The task for Fe2CoPd5 (P4/mmm) is to find the biaxial strain in the (100) plane that brings its in-plane stress to -1.96 GPa, within 0.40 GPa, using EAM calculations in LAMMPS. Of all possible settings, only -1.5, -0.75, +0.75 and +1.5 % can be used in a run.

Run 1, at -1.5 %, comes out at -4.27 GPa. With the value too low and the fact that more stretching needs more tensile stress, -0.75 % is the next setting to run. It yields -2.13 GPa. That is within tolerance, so the search stops here.